The question is which of 14 crystals of four elements has a Debye temperature of 335.1 K, within 10.0 K. I calculate the Debye temperature with PET-OMAD-S in UPET, one candidate at a time.

The mean atomic mass of each candidate is known in advance, as listed here.

```
candidate    structure  mean atomic mass (u)
MgCd7Te5Se3         Cm                   105
In4SbAs2P          R3m                    95
In2Cu3RhO6        C2/m                    52
Mg4Ag4BiSb3      P-43m                    92
W2MoS8O           Cmmm                    61
LiAlPI             R3m                    48
Ga5InAs3P3          Cm                    65
MgCdSeS             Cm                    62
TiAl3WSn          Fdd2                    72
Ti2TaVMo2         Imm2                    87
In2CuAsS2        I-4m2                    72
Ga2InBi2As          Cm                   125
Zr2Nb2CN3         P4mm                    53
V2Ru3MoSi3        Amm2                    65
```

Earlier results for crystals of four elements show that those with a higher mean atomic mass mostly have a lower Debye temperature. This relation guides the choice among the candidates.

The first candidate is Ga2InBi2As, with a Debye temperature of 177.2 K.

That is too low, so the next candidate should have a lower mean atomic mass. I chose In4SbAs2P, whose mean atomic mass is 95 u. It gives 225.0 K.

The value lies below the target, which points to a lower mean atomic mass. The next candidate is TiAl3WSn, with 72 u, and it yields 341.4 K.

The result meets the target value 335.1 K, so this is the crystal I was looking for.